**Biaxial strain in the (001) plane needed for a chosen strain normal to the plane in SiC (I-4m2)**

At what biaxial strain in the (001) plane does the strain normal to the plane of SiC (I-4m2) reach -2.0 %, within 0.2 %? Calculations with r2SCAN in the unnamed plane-wave code were used to find out. Bear in mind that we can only look at -2, -1, +1 and +2 %, since those are the settings for which runs can be done here.

The first run, at -1 %, gives 0.9 %. The value so far is too high. Since a crystal that is stretched in a plane usually gets thinner across it, the next setting to try is +2 %, which gives -2.1 %. This is within the tolerance of the target, so the search stops here after two runs.